We look for the strain along [110] under uniaxial stress that gives CoPt3 (Cu3Au type) a volume per atom of 14.829 Å³, within 0.009 Å³, using BEEF-vdW calculations in VASP 6.6.1. The available runs cover -1.5, -0.75, 0, +0.75 and +1.5 % and nothing in between.

The first run, at +0.75 %, gives 14.959 Å³. The value so far is too high. Since stretching a crystal usually gives it more volume, the next setting to try is 0 %, which gives 14.916 Å³. Drawing a straight line through the last two points puts the target near -1.52 %. The closest setting we can use is -1.5 %, and it yields 14.826 Å³. With 14.826 Å³ at -1.5 %, the target is reached, after three runs.

Listed below, in order of execution, are the runs that the text has just walked through.

\begin{tabular}{lr}
\hline
strain (\%) & volume per atom (Å³) \\
\hline
0.75 & 14.959 \\
0 & 14.916 \\
-1.5 & 14.826 \\
\hline
\end{tabular}